I sought, among 9 films with (11-20) faces, a crystal with an electron affinity of 4.51 eV within 0.08 eV. The electron affinity was computed with PBE in GPAW 26.7.0, one candidate at a time. The geometries come from an earlier relaxation with PBEsol. Earlier calculations provide the band gap of every candidate, and I collect them here.

| candidate | crystal structure | film | band gap (eV) |
|---|---|---|---|
| Si3SnC4(11-20) | P3m1 | 6.4 Å | 0.8 |
| KTlBr2(11-20) | P-3m1 | 6.8 Å | 2.9 |
| Hg2SeS(11-20) | P3m1 | 8.5 Å | 0.9 |
| GaIn2N3(11-20) | P3m1 | 5.1 Å | 0.6 |
| SnPbTeSe(11-20) | R3m | 6.6 Å | 0.4 |
| BaHfS3(11-20) | P3m1 | 4.4 Å | 2.8 |
| CdGeAsP(11-20) | R3m | 10.2 Å | 0.1 |
| Zn5Si5C5S3O2(11-20) | – | 8 Å, O at the surface | 0.5 |
| MgGeSe3(11-20) | R3c | 13.2 Å | 0.5 |

For films with (11-20) faces, previous results indicate that the electron affinity is mostly smaller when the band gap is larger. This tells me which candidate to take next.

For MgGeSe3(11-20), the first candidate, I obtain 5.32 eV. Too high. The next choice is therefore Hg2SeS(11-20), with a larger band gap of 0.9 eV. Its result is 4.57 eV. That matches the target of 4.51 eV, and the search among the crystals is complete.